Goal: a band gap of 5.04 eV for AlN (wurtzite), within 0.04 eV, by choice of biaxial strain in the (0001) plane. The runs are done with HSE06 in VASP. Before the calculations, each structure was relaxed using PBEsol. Only the settings -2, -1, 0, +1 and +2 % are available for runs.

A first run at 0 % returns 5.49 eV. Since the value is too high and the direction is unknown, we try -1 %. This gives 5.70 eV. A straight line through the last two runs reaches the target at about +2.1 %. The nearest available setting is +2 %, which gives 5.06 eV. The value is close enough to the target, so the search ends after three runs.